This section determines the strain along [010] under uniaxial stress for which the uniaxial stress of GaIn2P3 (Imm2) is 1.70 GPa within 0.20 GPa. All runs use PBEsol in VASP 6.6.1. Runs are available at -1.6, -0.8, +0.8 and +1.6 % and at no intermediate or further settings.

At +0.8 %, the first calculation gives 0.80 GPa.

So far the result is too low. From physics, more stretching needs more tensile stress. Accordingly, +1.6 % was run next, and it gave 1.58 GPa.

The result is within the tolerance, which ends the search. In total, two runs were needed.